The question addressed here is at which share of Mg replaced by Nb the gap between filled and empty levels of MgO (rock salt) equals 0.357 eV to within 0.020 eV. Calculations with PBEsol in the unnamed code are used to answer it. The available runs are restricted to the settings 0, 3.7, 6.25 and 12.5 %.

A first calculation at 6.25 % gives 0.294 eV. This is below the target, and a single run does not show in which direction to move. A second run is therefore made at 12.5 %. It gives 0.000 eV. The last step led away from the target, so the search turns to the other side, at 3.7 %, which yields 0.353 eV. The result agrees with the target of 0.357 eV within the tolerance, so no further run is needed.